The aim of this part of the work was to locate the biaxial strain in the (001) plane for which the effective electron mass of NbVO5 (Cm) equals 1.67 mₑ within a tolerance of 0.02 mₑ. The calculations were carried out with PBEsol in Quantum ESPRESSO. Since runs are possible only at -3.6, -2.4, -1.2 and 0 %, the answer is restricted to these values.

The search started from 0 %, which gives a value of 1.23 mₑ. The opening run used an extreme setting and fell short of the target. This left settings on only one side to test, so -2.4 % was tried next and yielded 1.48 mₑ. A straight line through the last two results reaches the target at about -4.2 %. The nearest available setting is -3.6 %, which gives 1.68 mₑ. The result is thus within the tolerance, and the search concluded after three runs in total.